The aim here is to find the strain along [11-20] under uniaxial stress at which GaIn3Se4 (P3m1) has a minimum direct gap of 0.22 eV, within 0.01 eV. The calculations use PBE+D3(BJ) in SIESTA. We only have calculations at -1, 0, +1 and +2 %, so those are the settings to choose from.

The search begins at -1 %, with a result of 0.42 eV. An extreme setting was tried first. The value there is too high. Only one direction is left open. Setting 0 % is run next. It yields 0.36 eV.

Going by a straight line through the last two runs, the target should be at about +2.3 %. Running at the nearest setting, +2 %, gives 0.22 eV. That counts as a match for the target, and the search ends here after three runs.